One of 9 crystals that contain palladium is wanted with a mean nearest-neighbour distance of 2.4378 Å, within 0.0200 Å. Candidates are calculated one at a time with vdW-DF-C09, using SIESTA 5.4.2.

The mean atomic mass of all candidates is already available and is shown below.

\begin{tabular}{lrr}
\hline
candidate & structure & mean atomic mass (u) \\
\hline
Ag9Pd5 & P3m1 & 107 \\
PdPt & P4/mmm & 151 \\
BaPd2As2 & P4/mmm & 100 \\
PdAs2 & I4/mmm & 85 \\
BaPd2Bi2 & P4/mmm & 154 \\
Na4CuPdF8 & P-1 & 30 \\
BaPd2Sb2 & P4/mmm & 119 \\
PdSi2 & fluorite & 54 \\
Pd3Pt2IrGe3 & Pm & 124 \\
\hline
\end{tabular}

The choice is guided by a trend seen in earlier results for crystals that contain palladium: those with a higher mean atomic mass mostly have a larger mean nearest-neighbour distance as well.

The first candidate is Ag9Pd5, and its mean nearest-neighbour distance comes out at 2.7912 Å.

That is too high, so the next candidate should have a lower mean atomic mass: PdSi2, with 54 u. It gives 2.5163 Å.

Drawing a straight line through the two latest results suggests a mean atomic mass of roughly 39 u. The nearest remaining candidate is Na4CuPdF8, at 30 u, which yields 2.0532 Å.

The search closes here with nothing found. The results so far, read together with the rule that guided each choice, place the wanted mean atomic mass between 30 u and 54 u. No candidate left to try lies in that range, and the closest any result came was PdSi2's 2.5163 Å.